**The pressure at which InP (zinc blende) reaches a given elastic constant C11**

At what pressure does the elastic constant C11 of InP (zinc blende) come to 99 GPa, within 1 GPa? This is answered by calculations with PBEsol, carried out in Quantum ESPRESSO. The data set contains runs for 0, 1, 2 and 3 GPa, and for no other settings.

The first run, at 0 GPa, gives 95 GPa. The first run used a setting at one end of the available range, and its value came out too low. Only settings on one side of it remain, so the next run uses 1 GPa. It gives 99 GPa. This meets the target of 99 GPa within the tolerance. The search took two runs in total.